For K2TaNbO6 (P4/mmm), the task is to find the pressure at which the band gap comes to 1.41 eV, give or take 0.01 eV. The runs were done with rev-vdW-DF2 in CP2K 2026.2. One thing to be aware of is that the setting cannot be varied freely. Runs are possible at 0, 2, 4 and 8 GPa and at no other values.

At 4 GPa, the starting point, the result is 1.47 eV. The value is too high, but a single run cannot show which way the setting should change. A second run at 8 GPa gives 1.51 eV. Drawing a straight line through the last two results puts the target at roughly -2.0 GPa. The closest setting I could use is 0 GPa, and it gives 1.41 eV. This is close enough to the target of 1.41 eV, and the search ends after three runs.